Choice of biaxial strain in the (001) plane for a target strain normal to the plane of CoNiO2 (Pmmm)

The aim is to find the biaxial strain in the (001) plane at which the strain normal to the plane of CoNiO2 (Pmmm) reaches 2.2 %, within 0.2 %. Calculations with LDA in VASP 6.6.1 are used. Calculations are available only at -2.4, -1.2, +1.2 and +2.4 %.

At -1.2 %, the first run yields 1.1 %.

The current value is too low, and a crystal that is stretched in a plane usually gets thinner across it. The search therefore moves to -2.4 %, which yields 2.3 %.

This is within tolerance of the target, 2.2 %, and the search ends after two runs.